Calculations with PBEsol in VASP were used to find which of 9 films with (10-10) faces that contain magnesium has a work function of 3.63 eV, within 0.05 eV. We calculated one candidate at a time. The table below lists the mean nearest-neighbour distance of each candidate, taken from earlier calculations.

| candidate | crystal structure | film | mean nearest-neighbour distance (Å) |
|---|---|---|---|
| YMgTl(10-10) | – | 13 Å, Tl at the surface | 2.979 |
| BaCaMg4(10-10) | – | 11 Å, Ba at the surface | 3.213 |
| MgPdO2(10-10) | R-3m | 4.4 Å | 1.997 |
| MgAl2AgAu2(10-10) | P-3m1 | 11.6 Å | 2.634 |
| Mg2Pb(10-10) | CdI2 type | 5.9 Å | 2.974 |
| MgAgPtSi(10-10) | – | 7 Å, Ag at the surface | 2.516 |
| MgTa6Ga2C3(10-10) | – | 8 Å, Mg at the surface | 2.304 |
| MgCdPtSi(10-10) | – | 7 Å, Cd at the surface | 2.563 |
| MgCdO2(10-10) | R-3m | 4.5 Å | 2.007 |

In earlier results for films with (10-10) faces that contain magnesium, crystals whose mean nearest-neighbour distance is larger mostly have a smaller work function. We rely on this trend when selecting candidates.

1. We started with MgAl2AgAu2(10-10), which gave 4.68 eV.
2. The value was too high. The next candidate, BaCaMg4(10-10), has a larger mean nearest-neighbour distance of 3.213 Å, and it gave 2.52 eV.
3. A straight line through the last two results puts the target at a mean nearest-neighbour distance of about 2.915 Å. Of the remaining candidates, Mg2Pb(10-10) comes nearest, at 2.974 Å, and it gave 3.52 eV.

After three runs, no candidate met the search criterion. The values obtained, together with the selection rule, place the mean nearest-neighbour distance of the sought crystal between 2.634 Å and 2.974 Å. No remaining untested crystal has a mean nearest-neighbour distance in that range. The nearest value, 3.52 eV, was obtained for Mg2Pb(10-10).